My goal was a density of 9.014 g/cm³ for BaHf2PbO6 (Pmm2), within 0.005 g/cm³, by adjusting the strain along [001] under uniaxial stress. I did the calculations in MACE at the MACE-MPA-0+D3(BJ) level. Of all the settings, only 0, +0.8, +1.6 and +2.4 % are open to me for runs.

I started at 0 % and got 9.120 g/cm³. The value so far was too high. Since stretching a crystal usually lowers its density, I knew which side to go to, and the next run at +0.8 % gave 9.085 g/cm³. From a linear estimate based on the last two results, the target should lie near +2.42 %. I ran the closest available setting, +2.4 %, and got 9.015 g/cm³. This is close enough to 9.014 g/cm³, and the search ended with that run.